The question addressed was at which strain along [010] under uniaxial stress the volume per atom of NbAlO4 (C2/m) attains 11.788 Å³, within 0.009 Å³. It was answered by PBEsol calculations performed with VASP 6.6.1. The accessible settings are restricted to -1.6, -0.8, 0, +0.8 and +1.6 %, and no runs are possible at any other value.

The search was started at 0 %. The result was 11.745 Å³.

So far the result is too low. It is known that stretching a crystal usually gives it more volume. Accordingly, +1.6 % is chosen as the next setting, and 11.836 Å³ is obtained.

A straight line through the last two runs reaches the target at about +0.76 %. The nearest available setting, +0.8 %, was used next and gave 11.792 Å³.

This lies within the tolerance, and the search is ended.

A record of the runs, in the order in which they were made, is given below.

```
strain (%)  volume per atom (Å³)
0                         11.745
1.6                       11.836
0.8                       11.792
```